The mean nearest-neighbour distance of NiPdSi (P-62m) as a function of thickness of a film with (10-10) faces

The goal is a mean nearest-neighbour distance of 2.349 Å for NiPdSi (P-62m), with a tolerance of 0.001 Å. We vary the thickness of a film with (10-10) faces and calculate each case with PET-OMat-S in UPET 0.3.1. The available settings are limited to 5.3, 10.6, 15.9 and 21.2 Å. Other settings cannot be computed.

We start at 15.9 Å. The result is 2.356 Å.
That is too high. One run does not show which way to go, so a second run follows at 10.6 Å. It gives 2.349 Å.
This meets the target of 2.349 Å within the tolerance. The search took two runs.